The task is to find, among 11 crystals of space group P4/mmm, a crystal with a c-axis product of resistivity and mean free path of 8.276 ×10⁻¹⁶ Ω m² within 1.000 ×10⁻¹⁶ Ω m². We calculate one candidate after another with PBEsol, using SIESTA 5.4.2. Earlier calculations give the volume per atom of each candidate, as listed below.

```
candidate  volume per atom (Å³)
SnPb                       29.1
NiRh                       12.0
PtRh                       14.3
CaPb                       29.0
AgPt                       15.8
KPb                        34.0
TaAl                       16.4
CuAu                       14.2
AgAu                       16.9
TiGa                       15.2
TiNi                       13.1
```

For crystals of space group P4/mmm, earlier results link a larger volume per atom to a larger c-axis product of resistivity and mean free path in most cases, and this guides the choice. We start with CaPb, whose c-axis product of resistivity and mean free path comes out at 31.587 ×10⁻¹⁶ Ω m². This is above the target, so we pick a crystal with a smaller volume per atom next: AgAu, with a volume per atom of 16.9 Å³. It gives 9.920 ×10⁻¹⁶ Ω m². A straight line through the last two results places the target at a volume per atom of about 16.0 Å³. Of the remaining candidates, AgPt comes closest (15.8 Å³), and it gives 15.361 ×10⁻¹⁶ Ω m². For AgPt, the result departs from the target, which the rule of thumb does not predict. Other factors besides the volume per atom play a role, so we continue. With the result above the target, we turn to a smaller volume per atom. The candidate TiNi has a volume per atom of 13.1 Å³ and gives 4.931 ×10⁻¹⁶ Ω m². We fit a straight line to the last two results and obtain a volume per atom of about 14.0 Å³ for the target. The closest remaining candidate, CuAu with 14.2 Å³, gives 8.643 ×10⁻¹⁶ Ω m². That is close enough to 8.276 ×10⁻¹⁶ Ω m², and the search ends with this crystal.